Using LDA in VASP, we look for the strain along [110] under uniaxial stress that brings the minimum direct gap of CsPbBr2F (P4/mmm) to 1.41 eV, within 0.01 eV. Now, runs can be done at -2.25, -1.5, -0.75 and 0 %, but not at any other setting.

The first run is at 0 %, and it comes out at 1.45 eV. The first run lay at the limit of the available settings, and its value is too high. Of the settings left, -0.75 % is taken next. The result is 1.41 eV. That is close enough, and with two runs made the search is finished.